The aim is to find the share of Zn replaced by Hg at which ZnTe (zinc blende) has a maximum zone-centre vibration frequency of 131.6 cm⁻¹, within 3.0 cm⁻¹. The runs use PBEsol in VASP. Runs can be made at 0, 25, 50, 75 and 100 % only.

At 0 %, the first result is 184.0 cm⁻¹. A result that is too high at an extreme setting leaves settings on one side only. The search therefore continued with 50 %. This run gave 171.7 cm⁻¹.

The target is still further on. The next run is made at 100 %. It gives 132.4 cm⁻¹. The value is within the tolerance of the target, so the search stopped.